At what biaxial strain in the (0001) plane does the volume per atom of Mn2CoIrGe2 (P-6m2) reach 12.52 Å³, within 0.04 Å³? Calculations with PBEsol in the unnamed plane-wave code answer this. Calculations can be run at -2, -1, 0, +1 and +2 % and at no other settings.

First run: 12.84 Å³ at 0 %.

A value that is too high calls for a change of setting. It is known that stretching a crystal usually gives it more volume. This points to -1 %. With -1 %, the value is 12.67 Å³.

A linear estimate from the last two runs puts the target near -1.9 %. The run is made at -2 %, the closest available setting. The result is 12.51 Å³.

That is within the allowed distance from 12.52 Å³. The search is complete.

The following table collects the runs discussed above, from first to last.

```
strain (%),volume per atom (Å³)
0,12.84
-1,12.67
-2,12.51
```